Which of these 10 crystals of space group Pm has a band gap of 0.5 eV, within 0.1 eV? We find out by calculating band gap for one candidate after another with HSE06 in VASP. The geometries come from an earlier relaxation with r2SCAN. The table below gives the mean atomic mass for all candidates, known in advance.

| candidate | mean atomic mass (u) |
|---|---|
| In6As5P | 91 |
| Nb2VPO10 | 31 |
| GaInAsP | 73 |
| ZrHf3Si3Ge | 98 |
| ZnHg3SeS3 | 105 |
| Al2Cu2S3O | 37 |
| Ta3VO10 | 54 |
| Sc3Al3Ga2N8 | 29 |
| Al3GaSb3As | 74 |
| Cd2Pb2TeSe2S | 120 |

For crystals of space group Pm, a higher mean atomic mass has mostly gone with a smaller band gap in earlier results, so that's a useful guide here.

Our first calculation is for Al3GaSb3As, and it gives 1.2 eV.

The value being too high, the search turns to In6As5P, which has a higher mean atomic mass (91 u). Its calculated value is 0.5 eV.

That matches the target of 0.5 eV within the tolerance, so this crystal is the one we wanted.